This section describes a search among 8 crystals that contain selenium for a minimum direct gap of 1.02 eV (tolerance 0.04 eV). Candidates were calculated sequentially with PBE in Quantum ESPRESSO 7.5.

For all candidates, the mean atomic mass is available beforehand, as listed below.

```
candidate           mean atomic mass (u)
BeCd2SeS2 (P3m1)                      63
Zn4Te3Se (R3m)                        90
Pb3SeS2 (I4/mmm)                     127
Be3CdSe3S (R3m)                       51
Pb7SeS6 (R3m)                        123
LiCoSe2 (R-3m)                        56
Mg2Cd2TeSe3 (Pmm2)                    80
Zn3Cd4Te6Se (R3m)                    106
```

Among crystals that contain selenium, a higher mean atomic mass has in earlier results mostly gone with a smaller minimum direct gap. The selection of candidates was guided accordingly.

Starting with Zn4Te3Se, the calculated minimum direct gap is 0.61 eV. The result is under the target, so we moved to Mg2Cd2TeSe3, a crystal with a lower mean atomic mass (80 u). Its value is 1.01 eV. This crystal meets the requirement, and no further candidates were examined.